## The density of NbAl3 (I4/mmm) as a function of strain along [001] under uniaxial stress

The question here is which strain along [001] under uniaxial stress gives NbAl3 (I4/mmm) a density of 4.492 g/cm³, within 0.008 g/cm³, and we settled it with r2SCAN calculations in VASP. Calculations are available only at 0, +1.2, +2.4 and +3.6 %, so the answer is limited to these settings.

We started at +3.6 %, which gives 4.470 g/cm³.

So far the result is too low. Because stretching a crystal usually lowers its density, the search continued with +2.4 % and obtained 4.511 g/cm³. The neighbouring settings +2.4 % and +3.6 % bracket the target of 4.492 g/cm³, but both results fall outside the tolerance, and the search stops without a match. The nearest result is 4.511 g/cm³ at +2.4 %. Joining the two results by a straight line gives about +3.0 % for the target.